We are looking for a crystal among 9 films that contain tin whose surface energy is 1.580 J/m², to within 0.040 J/m². Each candidate is calculated with r2SCAN+D3(BJ) in the unnamed plane-wave code, one after the other. We start from the mean nearest-neighbour distance of each candidate, which earlier calculations provide:

| candidate | crystal structure | film | mean nearest-neighbour distance (Å) |
|---|---|---|---|
| SnO2(110) | rutile | 10.2 Å | 2.015 |
| Li2SnF6(10-10) | P-31m | 17.5 Å | 1.957 |
| SiGeSnN4(100) | P2_1/m | 14.2 Å | 1.795 |
| BeSnP2(110) | I-42d | 3.8 Å | 2.191 |
| Zn2GeSnAs4(100) | I-4 | 8.6 Å | 2.440 |
| Ag2SnSeS2(100) | Cmc2_1 | 12.2 Å | 2.433 |
| Sr2HfSnO6(100) | I4/m | 11.3 Å | 2.114 |
| Mg2SnS3(10-10) | P-3m1 | 16.4 Å | 2.524 |
| Sr2SnO4(110) | Cmce | 13.0 Å | 2.137 |

For films that contain tin, previous results suggest that the mean nearest-neighbour distance and the surface energy tend to move in opposite directions: a larger mean nearest-neighbour distance mostly means a lower surface energy. The search makes use of this.

The search begins with SiGeSnN4(100), with a surface energy of 2.255 J/m².

Too high. We therefore moved to a larger mean nearest-neighbour distance and took Sr2HfSnO6(100), with 2.114 Å. It yields 1.587 J/m².

The result lies close enough to 1.580 J/m², which makes this crystal the one we wanted. The search ended after two runs.